Which biaxial strain in the (0001) plane gives VAl (WC type) a volume per atom of 15.41 Å³, within 0.07 Å³? Runs with revPBE in GPAW 26.7.0 settle it. Only 0, +1.5, +3 and +4.5 % are available as settings for the runs.

Starting point: 0 %, giving 14.82 Å³. The value so far is too low. Since stretching a crystal usually gives it more volume, the next setting is +1.5 %, which gives 15.18 Å³. From a straight line through the last two points, the target lies at about +2.5 %. At +3 %, the nearest available setting, the run gives 15.53 Å³. The target 15.41 Å³ is bracketed by the neighbouring settings +1.5 % and +3 %, but neither result is close enough, so the search stops without a hit. +3 % is closest at 15.53 Å³. Interpolating linearly yields about +2.5 %.